Finding the pressure at which Si7Ge8C (Cm) reaches a target lattice parameter a

I looked for the pressure that brings the lattice parameter a of Si7Ge8C (Cm) to 12.673 Å, within 0.010 Å, using MS2 in GPAW and trying one setting after another. I should add that I can only run the calculations at 0, 2, 4 and 6 GPa and at nothing in between.

At 4 GPa, the first calculation came out at 12.513 Å.
Since the value was too low and pressure usually shortens the lattice parameters, the sensible next step was 2 GPa. It gave 12.589 Å.
From a linear estimate based on the last two runs, the target should lie near -0.2 GPa, so I went to the nearest available setting, 0 GPa, and got 12.672 Å.
Since this lies within the tolerance, the search was complete after three runs.

Here are all the runs I just described, in the order I made them:

```
pressure (GPa),a (Å)
4,12.513
2,12.589
0,12.672
```